This search aimed to find the share of Ni replaced by Pd that brings the lattice parameter b of Ni7Pt (C2/m) to 5.045 Å, within 0.004 Å. All runs used PBEsol in the unnamed code. Only the settings 0, 3.57, 7.14 and 14.29 % were available for the runs.

The first run, at 0 %, gave 5.008 Å. After the first run at the end of the range gave too low a value, the only settings left were on one side of it. We ran 7.14 % next. The result was 5.043 Å. This was close enough to 5.045 Å, which ended the search after two runs.